## Search of crystals that contain titanium for a wanted bulk modulus

For 13 crystals that contain titanium, the aim was to find one with a bulk modulus of 56.6 GPa, within 6.0 GPa. The bulk modulus was obtained one candidate at a time, with MACE-MPA-0+D3(BJ) in MACE. Listed below is the volume per atom of each candidate, taken from earlier calculations.

| candidate | volume per atom (Å³) |
|---|---|
| ZrTiZn2O6 (C2/m) | 12.7 |
| Mg4TiSnO8 (P2/m) | 10.8 |
| Ti2SiGeN4O2 (P1) | 14.7 |
| TiSn4S10 (P-3m1) | 21.5 |
| Ba3Zr2TiO9 (P-3m1) | 14.4 |
| Li2TiTeO6 (R3) | 10.0 |
| ZrTiSn2S8 (P2) | 21.5 |
| Ce3TiO8 (C2/m) | 12.3 |
| ZrTiO4 (Pmc2_1) | 18.4 |
| ScTiTaO6 (P4_2nm) | 11.5 |
| Ba2SrTi3O9 (Cm) | 12.8 |
| TiSi2GeN4O2 (P1) | 13.1 |
| ZrHfTi2Se8 (Pm) | 21.2 |

Among crystals that contain titanium, earlier results indicate that the bulk modulus is mostly lower where the volume per atom is larger. This served as a guide in the search.

For Li2TiTeO6, the first candidate, the bulk modulus came out as 138.2 GPa. The result exceeded the target, and Ti2SiGeN4O2, whose volume per atom was 14.7 Å³, was chosen for its larger volume per atom. It gave 53.0 GPa. The tolerance is met, so this is the crystal that was being looked for.